Out of 9 crystals that contain cadmium, the search looks for one with a minimum direct gap of 2.69 eV ± 0.04 eV. Each candidate is calculated in turn with rSCAN in VASP. The crystal structures were relaxed beforehand with r2SCAN.

The following table gives the known mean atomic mass for all candidates.

| candidate | mean atomic mass (u) |
|---|---|
| MgCdO2 (P4/mmm) | 42 |
| Cd5Se2S3 (Cm) | 82 |
| CdAs2 (I4_122) | 87 |
| Cd6Se5S (Cm) | 92 |
| CaCdO2 (P4/mmm) | 46 |
| SrCdO2 (P4/mmm) | 58 |
| CaCdHg6S8 (P-42m) | 101 |
| Cd5HgSeS5 (P31m) | 83 |
| GaIn3Cd2O8 (R-3m) | 55 |

In earlier results for crystals that contain cadmium, the minimum direct gap was mostly smaller when the mean atomic mass was higher. This tendency is used to select among the candidates.

The first calculation, for CaCdO2, yields 1.76 eV. Too low, so the search moves to a lower mean atomic mass. MgCdO2, with 42 u, gives 2.72 eV. This crystal is the one that was sought, and the search ends here.